The task: among 10 crystals that contain hafnium, find a crystal with a density of 4.8 g/cm³, within 0.3 g/cm³. UPET with PET-OMAD-S calculates one candidate after another. The following table shows the mean atomic mass, known in advance for every candidate.

| candidate | mean atomic mass (u) |
|---|---|
| BaSrHf2O6 (I-42m) | 67.8 |
| ZrHf2CN2 (C2/m) | 81.4 |
| ZrHfN2 (Pmmn) | 74.4 |
| Hf3W3Sb2 (R32) | 166.3 |
| Hf4Si3Ge (P2/m) | 108.9 |
| ScHfGa2Mo2 (Amm2) | 92.5 |
| HfTaIr6 (Fm-3m) | 189.1 |
| HfMoSi (P-62m) | 100.8 |
| HfNbN2 (R-3m) | 74.9 |
| HfTiS4 (Cmmm) | 59.1 |

Among crystals that contain hafnium, a higher mean atomic mass mostly goes with a higher density, as earlier results show. The search uses this to choose its candidates.

The first candidate, ScHfGa2Mo2, gives 9.0 g/cm³.

Since the value is too high, we choose HfTiS4, with a lower mean atomic mass of 59.1 u. The calculation gives 4.8 g/cm³.

This value meets the target of 4.8 g/cm³, so the search has found its crystal.